**Crystals of three elements screened for a given mean nearest-neighbour distance**

This page records a search among 10 crystals of three elements for a mean nearest-neighbour distance of 2.711 Å, within 0.030 Å. Each candidate is calculated in turn with PBE in VASP 6.6.1.

The table below gives the known mean atomic mass of every candidate.

```
candidate,structure,mean atomic mass (u)
Sc3C2I,P-3m1,47.6
HfNF,P-1,70.5
Mo2AlC,P6_3/mmc,57.7
InAuO2,P6_3/mmc,85.9
GePb3Se4,Pm-3m,126.3
GaInN2,Pm,53.1
LiIO3,P6_3,36.4
PdReAs,P31m,122.5
GaBP2,P-4m2,35.6
Pt2SiGe,Pm,122.7
```

For crystals of three elements, earlier results indicate that the mean nearest-neighbour distance is mostly larger when the mean atomic mass is higher. This trend was applied when selecting candidates. The search is started with LiIO3. Its mean nearest-neighbour distance is found to be 1.886 Å. Since the value is too low, a higher mean atomic mass is looked for. Pt2SiGe (122.7 u) is chosen and gives 2.489 Å. The result is below the target. GePb3Se4, whose mean atomic mass is higher (126.3 u), is calculated next, and 3.054 Å is obtained. Search outcome: no match. According to the guiding rule and the values computed so far, the wanted crystal should have a mean atomic mass in the range 122.7 u to 126.3 u. No candidate left untested falls within this range. The closest value, 2.489 Å, was given by Pt2SiGe.